# Reaching a target mean nearest-neighbour distance for K2Se (antifluorite) by varying the biaxial strain in the (001) plane

To find the biaxial strain in the (001) plane for which the mean nearest-neighbour distance of K2Se (antifluorite) equals 3.3273 Å within 0.0020 Å, we run a series of r2SCAN+D4 calculations in VASP 6.6.1. The choice is restricted to the settings -1.6, -0.8, 0, +0.8 and +1.6 %, since runs are possible at these values only.

Our first run is at 0 % and gives 3.3167 Å. It is well established that stretching a crystal usually moves its atoms apart. With the current value too low, the sensible next choice is +0.8 %, and it yields 3.3278 Å.

That is within the tolerance, so the search stops here. If we interpolate between the runs, the point where the result equals 3.3273 Å lies near +0.764 %.